# Biaxial strain in the (001) plane as a means of setting the mean nearest-neighbour distance of CaHBr (P4/nmm)

The aim is to find the biaxial strain in the (001) plane at which CaHBr (P4/nmm) has a mean nearest-neighbour distance of 2.5576 Å, to within 0.0020 Å. Calculations were carried out with PBE+D3(BJ) in VASP. The available settings are limited to -1, 0, +1 and +2 %.

Starting at 0 %, the calculation returns 2.5345 Å.

So far the value is too low. It is known that stretching a crystal usually moves its atoms apart. The search therefore continues with +2 %, and the result is 2.5566 Å. This agrees with the target of 2.5576 Å within the tolerance, and the search ends after two runs.